### Candidates for a target band gap among crystals that contain phosphorus

Objective: identify which of 14 crystals that contain phosphorus has a band gap of 2.40 eV, within 0.10 eV. The band gap is calculated with HSE03 in VASP 6.6.1, one candidate at a time. The crystal structures were relaxed beforehand with a different method, PBE.

For guidance, the already known mean atomic mass of the candidates is tabulated below.

```
candidate,structure,mean atomic mass (u)
ScPS4,I-4,34.03
In2PN,P3m1,68.66
AlGaIn2As2P2,P1,67.27
In2SbP,P3m1,95.59
AlInAsP,Pmm2,61.92
Ga2In3P5,I-4m2,63.88
Al3GaB2As5P,Cm,48.16
GaInAsP,Pmm2,72.61
VMn2PO7,Cm,27.62
NaGe3P3,Pmc2_1,47.69
Al3SbAsP,Imm2,51.43
Li3PSe2S2,Fmm2,34.23
Zn3Sn2PbP6,P-4m2,68.88
Al12SbAs8P3,Cm,47.41
```

Within crystals that contain phosphorus, earlier results link a higher mean atomic mass to a smaller band gap in most cases. The selection relies on this.

Starting with GaInAsP, the calculated band gap is 0.70 eV.

The result is below the target, so the next candidate has a lower mean atomic mass: ScPS4, at 34.03 u. It gives 2.40 eV.

This crystal is the one sought. The search is complete.